## Identifying a crystal with a specified minimum direct gap among crystals of space group Amm2 that contain oxygen

Which of 13 crystals of space group Amm2 that contain oxygen has a minimum direct gap of 4.3 eV, to within 0.1 eV? To answer this, candidates are calculated one after another with SCAN, using VASP 6.6.1. The geometries were not relaxed in the present calculations. They had been relaxed earlier with r2SCAN. The search can draw on the mean atomic mass, which is known for each candidate and listed below.

```
candidate,mean atomic mass (u)
KYHf2O6,58.1
SrCaTi2O6,31.9
Hf3TiO8,59.3
KScHf2O6,53.7
BaSrTi2O6,41.7
SrTi2SnO6,39.8
ZrHfSi2O8,37.8
ZrTiGe2O6,38.0
KHf2BiO6,70.1
ZrHfGe2O6,51.1
KLaHf2O6,63.1
ZrHf3O8,62.9
BaCaTi2O6,36.9
```

Within crystals of space group Amm2 that contain oxygen, earlier results suggest that the minimum direct gap is mostly larger where the mean atomic mass is higher. The candidates are chosen with this in mind.

The search started from ZrTiGe2O6, for which the calculated minimum direct gap is 2.8 eV.

The last result is too low, so a crystal with a higher mean atomic mass was taken next: Hf3TiO8, with a mean atomic mass of 59.3 u. It gave 3.3 eV.

As the value is too low, the search moved to a higher mean atomic mass, taking KHf2BiO6 (70.1 u). The outcome was 4.3 eV.

As this agrees with the target of 4.3 eV, the crystal in question is the one sought, found after three runs.